Search over strain along [100] under uniaxial stress for a prescribed uniaxial stress of In2AsP (Pmn2_1)

This search determines the strain along [100] under uniaxial stress that brings the uniaxial stress of In2AsP (Pmn2_1) to 0.569 GPa, within 0.050 GPa. Calculations use GFN1-xTB and are performed in tblite 0.8.0. Runs are available only at the following settings: -1, -0.5, +0.5 and +1 %.

The first run is made at -0.5 % and gives -0.268 GPa. As more stretching needs more tensile stress, a value that is too low indicates on which side to continue. The next run uses +1 % and yields 0.537 GPa. The result agrees with the target of 0.569 GPa within the tolerance. The search is complete after two runs.